## Matching a required volume per atom within a set of crystals of three elements

Here the search runs over 14 crystals of three elements. The aim is a volume per atom of 25.53 Å³, within 0.80 Å³, and each candidate is calculated separately with rVV10 in VASP.

For every candidate the mean atomic mass is already known, and the table below lists it.

\begin{tabular}{lrr}
\hline
candidate & structure & mean atomic mass (u) \\
\hline
Mg2Bi2Te5 & P-3m1 & 123 \\
SnSeS & P3m1 & 77 \\
Re4Te5S3 & P3m1 & 123 \\
Ga2Sn2Te5 & P-3m1 & 113 \\
BaTiO3 & cubic perovskite & 47 \\
Ga2GeTe4 & R-3m & 103 \\
MnH2O2 & C2/m & 18 \\
WMoSe4 & P-6m2 & 99 \\
GeSnSe2 & Pmn2\_1 & 87 \\
NbWTe4 & P-6m2 & 131 \\
WSnS4 & P3m1 & 72 \\
GeSb4Te7 & P-3m1 & 121 \\
CdPbS2 & P4/mmm & 96 \\
Hf2CS2 & I4/mmm & 87 \\
\hline
\end{tabular}

Among crystals of three elements, a higher mean atomic mass has mostly gone together with a larger volume per atom in earlier results, and the search makes use of this.

Starting with Mg2Bi2Te5, we find a volume per atom of 35.49 Å³.

This is too high, so the next candidate should have a lower mean atomic mass: SnSeS, with a mean atomic mass of 77 u. It gives 25.34 Å³.

Its result lies within the tolerance of the target, so this is the crystal sought, found after two runs.